Among 8 crystals that contain aluminium, we want one whose effective hole mass is 3.54 mₑ, within 0.06 mₑ. The effective hole mass is calculated for each candidate in turn, with v2-sregTM in VASP. We did not relax the structures in this step. That had already been done with r2SCAN. Here is the band gap of each candidate, taken from earlier calculations:

```
candidate    structure  band gap (eV)
Al3AuAs2Se2      P-4m2          0.921
CaMgAlAgS4         I-4          2.398
Sc2AlGaN4         P3m1          2.834
Mg2AlAgS4        I-42m          2.625
Al5SbAs4          Imm2          1.055
LiAl3As2Se2      P-4m2          2.035
Al3CuAs2Se2      P-4m2          1.212
Ca2AlAgS4        I-42m          2.144
```

The choice is guided by earlier results for crystals that contain aluminium, where a larger band gap usually came with a larger effective hole mass.

1. Starting with LiAl3As2Se2, we get an effective hole mass of 0.48 mₑ.
2. We fell short, so the next pick has a larger band gap. That is Sc2AlGaN4, with 2.834 eV, giving 3.54 mₑ.

That matches the target of 3.54 mₑ, and the search ends with this crystal.